## Finding the pressure that gives Si3Ge (C2/m) a target change in volume per atom

The change in volume per atom of Si3Ge (C2/m) depends on the pressure. Which pressure gives −2.949 %, within 0.200 %? PET-OMat-S calculations in UPET 0.3.1 are used to find out. Runs are available only at 1, 2, 3 and 4 GPa.

Run 1 at 3 GPa gives −3.409 %.

This is below the target. To find the direction, a second run is made at 1 GPa. It gives −1.205 %.

The results at 1 GPa and 3 GPa bracket the target. The next run is at 2 GPa, which lies between. Result: −2.339 %.

The search ends without a match. 2 GPa and 3 GPa are neighbours, and −2.949 % falls between their results. Neither is close enough. Closest: 3 GPa at −3.409 %. Linear interpolation puts the target near 2.6 GPa.